Among 14 films with (001) faces that contain tin, a crystal with a density of states near the Fermi level of 0.637 states/eV per atom (tolerance 0.010 states/eV per atom) is sought. Each candidate is calculated separately with PBE in CP2K 2026.2. The mean nearest-neighbour distance of each candidate, known from earlier calculations, is listed below.

| candidate | crystal structure | film | mean nearest-neighbour distance (Å) |
|---|---|---|---|
| CuAuSn(001) | – | 13 Å, Sn at the surface | 2.7504 |
| InCu2Au2Sn(001) | – | 13 Å, In at the surface | 2.7497 |
| HfSnSe4(001) | I4_1/a | 10.3 Å | 2.6635 |
| SnP(001) | rock salt | 11.2 Å | 2.7089 |
| Ni3Sn4(001) | C2/m | 10.2 Å | 2.5965 |
| InSn2(001) | P2_1 | 9.0 Å | 2.9847 |
| TiSiSn(001) | – | 7 Å, Sn at the surface | 2.5942 |
| Cu2Au2SnSb(001) | – | 13 Å, Sb at the surface | 2.7344 |
| AlNi2Sn(001) | – | 10 Å, Sn at the surface | 2.4910 |
| Cu2Au2SnPb(001) | – | 13 Å, Pb at the surface | 2.7519 |
| Ir2SnO6(001) | – | 10 Å, Sn at the surface | 1.9703 |
| PtSn4(001) | Ccce | 6.5 Å | 2.6931 |
| Ta3Si3GeSn2(001) | – | 13 Å, Sn at the surface | 2.6526 |
| Ni4Si2GeSn(001) | – | 12 Å, Sn at the surface | 2.3368 |

Among films with (001) faces that contain tin, a larger mean nearest-neighbour distance has mostly gone with a lower density of states near the Fermi level in earlier results. The next candidate is chosen on this basis. The first candidate is Ni3Sn4(001). Its density of states near the Fermi level is 0.663 states/eV per atom. The value is too high. Ta3Si3GeSn2(001), with its larger mean nearest-neighbour distance of 2.6526 Å, is calculated next and yields 0.638 states/eV per atom. This crystal meets the criterion, which concludes the search.